## NaLiS2 (P3m1): steering its volume per atom with the biaxial strain in the (0001) plane

For NaLiS2 (P3m1), the goal is a volume per atom of 19.818 Å³, with a tolerance of 0.050 Å³. The setting to vary is the biaxial strain in the (0001) plane, and each run is a PET-OMat-S calculation in UPET. The available runs cover -1.5, -0.75, 0, +0.75 and +1.5 % and nothing in between.

The first run, at 0 %, gives 19.712 Å³.

It is known that stretching a crystal usually gives it more volume. With the current value too low, the search moves to +0.75 % and obtains 19.964 Å³. The result for 0 % and the result for +0.75 % lie on either side of 19.818 Å³, and these two settings are neighbours, so nothing in between is available. Neither value is within the tolerance. The closest is 19.712 Å³, obtained with 0 %, and a straight line between the two results reaches the target at about +0.32 %.